Using PBEsol in Quantum ESPRESSO 7.5, I calculated the formation energy for one candidate at a time, to find which of 8 crystals of four elements reaches −0.29 eV/atom within 0.07 eV/atom.

Earlier calculations provide the volume per atom for all of the candidates, which I list here.

```
candidate           volume per atom (Å³)
V3Ag2TeS6 (P-62m)                 16.939
Ti2TaVSe8 (Cmm2)                  21.615
Ga4SbAs2P (Pmm2)                  23.345
KScSn2O6 (Amm2)                   13.339
K2TiCoO4 (Pmm2)                   11.781
CdHg4Te4Se (R3m)                  33.499
Ti2Mo2CN (Cmmm)                   12.231
Ba2ScBiO6 (P4/mmm)                14.787
```

For crystals of four elements, earlier results indicate that the formation energy is mostly higher where the volume per atom is larger. The choice of candidates followed this.

Starting with Ba2ScBiO6, I obtained a formation energy of −2.43 eV/atom.

The result being too low, the next candidate was CdHg4Te4Se, which has a larger volume per atom (33.499 Å³). It gave −0.17 eV/atom.

Since this exceeds the target, I turned to a crystal with a smaller volume per atom, namely Ga4SbAs2P (23.345 Å³), and obtained −0.26 eV/atom.

This is the crystal sought. The search took three runs in total.